**Locating the biaxial strain in its plane at which CoCl2 (single layer) attains a target mean nearest-neighbour distance**

Calculations with PBE (unnamed code) are used to find the biaxial strain in its plane that brings the mean nearest-neighbour distance of CoCl2 (single layer) to 2.474 Å, within 0.002 Å. Calculations are available only at the following settings: 0, +1.2, +2.4 and +3.6 %.

Starting at 0 %, the calculation returns 2.441 Å. It is known that stretching a crystal usually moves its atoms apart. As the value so far is too low, the search moves to +1.2 %, which gives 2.451 Å. The linear estimate is +4.0 %. The nearest setting, +3.6 %, is calculated next and gives 2.474 Å. This agrees with the target within the tolerance. The search ends after three runs.